Using PBEsol in GPAW, we determined the biaxial strain in the (010) plane required for the volume per atom of WMo2Si6 (C222) to equal 13.145 Å³ within 0.030 Å³. Runs are available at -1.5, -0.75, 0, +0.75 and +1.5 % and at no other settings.

At 0 %, the initial run gave a value of 13.298 Å³.

It is known that stretching a crystal usually gives it more volume. With the current value too high, the search moved to -0.75 %, where the result was 13.150 Å³.

The result is within the tolerance, and no further runs were needed. In total the search took two runs.